**Biaxial strain in the (010) plane and the volume per atom of Ni3Sn2Bi2 (Cm)**

Calculations with PBEsol in VASP are used to find the biaxial strain in the (010) plane at which Ni3Sn2Bi2 (Cm) attains a volume per atom of 18.547 Å³, to within 0.030 Å³. Calculations are available only at the settings -3, -2, -1 and 0 %.

At 0 %, the initial run gives 18.939 Å³. Physical reasoning fixes the next step. The present value is too high, and stretching a crystal usually gives it more volume, so the search continues with -2 %, giving 18.546 Å³. The result therefore matches the target of 18.547 Å³ within the tolerance, and no further runs are needed.